## Matching a target volume per atom in Hg2GeSnAs4 (I-4) by varying the share of As replaced by P

Which share of As replaced by P gives Hg2GeSnAs4 (I-4) a volume per atom of 24.219 Å³, within 0.200 Å³? To find out, we ran MACE-MPA-0+D3(BJ) calculations in MACE 0.3.16 at several settings. The calculations are restricted to the following settings: 0, 25, 50, 75 and 100 %.

The first run, at 25 %, gives 25.700 Å³. That result is too high. To see which direction lowers it, a second run is made at 75 %, giving 24.270 Å³. Since this matches the target of 24.219 Å³ within the tolerance, no further runs are needed.